We have 11 crystals that contain hafnium and want the one whose elastic constant C12 is 77.1 GPa, give or take 4.0 GPa. Each candidate is calculated separately with PET-OMat-S in UPET 0.3.1.

Previous calculations have already provided the formation energy of all candidates, as shown here:

| candidate | formation energy (eV/atom) |
|---|---|
| ZrHfWMo3 (R3m) | -0.14 |
| HfAl2 (cubic Laves) | -0.44 |
| Hf2NiRuSi2 (R-3m) | -0.35 |
| HfZn3 (Fm-3m) | -0.07 |
| HfSiGe2 (P-4m2) | 0.36 |
| HfCoCu2Se4 (I-42m) | -0.44 |
| HfSn5N8 (I-4) | -0.02 |
| Hf2Ti2CrC5 (R-3m) | -0.66 |
| ZrHf3N4 (Pm-3m) | -1.81 |
| Zr3Hf2CN4 (I4mm) | -1.66 |
| Hf3Nb3CN5 (P3m1) | -1.30 |

For crystals that contain hafnium, previous results suggest that the formation energy and the elastic constant C12 tend to move in opposite directions. So a candidate with a higher formation energy is likely to have a lower elastic constant C12.

First up is Hf3Nb3CN5, with an elastic constant C12 of 161.2 GPa.

That is too high, so the next candidate should have a higher formation energy: HfSn5N8, with -0.02 eV/atom. It gives 88.3 GPa.

Drawing a straight line through the last two points, the target sits near a formation energy of 0.18 eV/atom. The closest remaining crystal is HfSiGe2, at 0.36 eV/atom, which gives 34.7 GPa.

Here is where things stand after three runs: no match. The rule we searched by, together with what the runs gave, puts the formation energy of the wanted crystal somewhere from -0.02 eV/atom to 0.36 eV/atom. None of the remaining untried candidates sits in that range. Of everything computed, HfSn5N8 came nearest, with 88.3 GPa.